Search for a specified change in volume per atom among point defects in crystals that contain sulfur

This memo describes a search among 12 point defects in crystals that contain sulfur for one with a change in volume per atom of 2.8 %, within 0.1 %. Candidates are calculated one by one with rVV10 in VASP 6.6.1.

The following table summarises the distance to the site's neighbours of the candidates, taken from earlier calculations.

| candidate | crystal structure | defect | mean distance to neighbours (Å) |
|---|---|---|---|
| HfS2 | CdI2 type | Gd-doped, cell of 27 atoms | 2.7272 |
| TaWSe3S | P3m1 | Fe-doped, cell of 24 atoms | 2.4772 |
| Mo2TeSeS2 | P3m1 | Sb-doped, cell of 36 atoms | 2.6988 |
| GaS | R-3m | 7.14% Al | 2.3623 |
| TaS2 | R3m | Te-doped, cell of 24 atoms | 2.8304 |
| Ge4SnTe4S | R3m | Bi-doped, cell of 30 atoms | 2.8867 |
| MoSnS4 | P-6m2 | 25% Cl | 2.8510 |
| TiMoSe2S2 | P3m1 | As-doped, cell of 24 atoms | 2.5840 |
| SnS2 | P6_3mc | 12.5% Se | 2.6052 |
| Zn2In2S5 | R3m | Cd-doped, cell of 36 atoms | 2.5452 |
| NbVS4 | P-6m2 | Ru-doped, cell of 24 atoms | 2.4308 |
| PtSnS4 | P-3m1 | Sb-doped, cell of 24 atoms | 2.6459 |

Among point defects in crystals that contain sulfur, a larger distance to the site's neighbours has in earlier results mostly gone with a larger change in volume per atom. The choice of candidates is guided accordingly.

Starting with As-doped TiMoSe2S2, the calculation yields a change in volume per atom of 0.3 %.

Since the result falls short of the target, the next candidate should have a larger distance to the site's neighbours. This is Te-doped TaS2 (2.8304 Å), which gives 2.8 %.

This is the crystal in question, and no further candidates are examined.